In this exercise, we look for the pressure at which ScAuCl4 (C2/m) has a lattice parameter b of 3.6716 Å, to within 0.0070 Å. The calculations use PET-MAD-S 1.6+D3(BJ) in UPET 0.3.1. Keep in mind that runs exist for 0, 1.5, 3 and 6 GPa only.

The first run, at 1.5 GPa, gives 3.7055 Å.

The current value is too high. We know that pressure usually shortens the lattice parameters. That points to 3 GPa as the next setting, and it gives 3.6707 Å.

This lies within the tolerance of the target, so no further runs are needed.